**The strain along [1-100] under uniaxial stress at which MoN (NiAs type) reaches a target density**

The question was at which strain along [1-100] under uniaxial stress the density of MoN (NiAs type) comes to 9.536 g/cm³, within 0.010 g/cm³. We answered it with PET-OMAD-S calculations in UPET 0.3.1. No setting other than -4.5, -3, -1.5 and 0 % is accessible to the calculations.

The starting point was 0 %, which gave 9.338 g/cm³. So far the result is too low. It is known that stretching a crystal usually lowers its density. The search therefore moves to −1.5 %. There the value is 9.400 g/cm³. A linear estimate from the last two runs places the target near −4.8 %. We used the nearest available setting, −4.5 %, and obtained 9.540 g/cm³. This meets the tolerance. In total, the search required three runs.

The following table summarizes every run in the sequence in which it was carried out.

```
strain (%)  density (g/cm³)
0                     9.338
−1.5                  9.400
−4.5                  9.540
```